Objective: find the biaxial strain in the (11-20) plane at which the mean nearest-neighbour distance of Sc2Zn2O5 (P6_3/mmc) reaches 2.002 Å, within 0.001 Å. Method: MACE-MPA-0 calculations in MACE 0.3.16. Only the settings -2.25, -1.5, -0.75 and 0 % can be run.

The first run, at 0 %, gives 2.011 Å. Stretching a crystal usually moves its atoms apart. With the value too high, this points to -1.5 % as the next setting. Result: 1.995 Å. The last two runs, joined by a straight line, give an estimate of about -0.84 %. The next run is at -0.75 %, the nearest setting available, and gives 2.002 Å. This satisfies the tolerance, so no further runs are needed. Total: three runs.